At which pressure does the lattice parameter a of In2TeS (R-3m) reach 4.0732 Å, to within 0.0040 Å? We answer this with PET-OMAD-S calculations in UPET. Runs are possible only at the following settings: 0, 1, 2 and 4 GPa.

Starting at 0 GPa, we get 4.1580 Å. So far the result is too high, and pressure usually shortens the lattice parameters. That points to 2 GPa as the next setting. It gives 4.1090 Å.

From the last two runs, a linear estimate places the target at about 3.5 GPa. At 4 GPa, the nearest available setting, we obtain 4.0719 Å. The result lies within the tolerance, and the search is done after three runs.